We look for the biaxial strain in the (100) plane that brings the volume per atom of SnO2 (rutile) to 12.141 Å³, with a tolerance of 0.010 Å³. Each run uses rigid-ion Morse in LAMMPS. You can run the calculation only at -0.75, 0, +0.75 and +1.5 %.

The first run, at −0.75 %, gives 11.881 Å³. The current value is too low. From physics we know that stretching a crystal usually gives it more volume, so +0.75 % is the sensible next choice. It yields 12.051 Å³. From a linear estimate, the target lies at about +1.54 %. You run the nearest setting, +1.5 %, which gives 12.135 Å³. This lies within the tolerance, so the search stops.